The volume per atom of NiPtO4 (P-3m1) is to be brought to 10.480 Å³, within 0.020 Å³, by adjusting the strain along [0001] under uniaxial stress. All runs use r2SCAN+rVV10 in the unnamed code. Results can be obtained at -3, -2, -1 and 0 %. Intermediate or additional settings are not available.

The first run, at -1 %, gives 10.532 Å³.

At this stage the result is too high. It is known that stretching a crystal usually gives it more volume. The search therefore moves to -3 %, where the value is 10.358 Å³.

A straight line through the last two runs reaches the target at about -1.6 %. The nearest available setting, -2 %, gives 10.444 Å³.

The search ends without a suitable setting. Settings -2 % and -1 % are adjacent and bracket the target of 10.480 Å³, but both results fall outside the tolerance. Of the two, -2 % comes closest, at 10.444 Å³. A straight line between them would meet the target near -1.6 %.